Finding the biaxial strain in the (001) plane that gives MnF2 (rutile) the desired band gap

The search described below seeks the biaxial strain in the (001) plane at which MnF2 (rutile) has a band gap of 1.55 eV, within 0.01 eV, with every run done with PW91 in SIESTA. Runs are available at 0, +1.2, +2.4 and +3.6 % and at no other settings, which means the setting in question can only be one of these.

The search begins at +1.2 %, where the result is 1.53 eV. Being too low, this value calls for a second run to settle the direction, made at +2.4 % and giving 1.59 eV. No available setting met the tolerance. The target 1.55 eV lies between the results for +1.2 % and +2.4 %, which are neighbours among the settings, but neither came close enough. The nearer of the two is +1.2 %, at 1.53 eV, and a straight line between the two results reaches the target at about +1.6 %.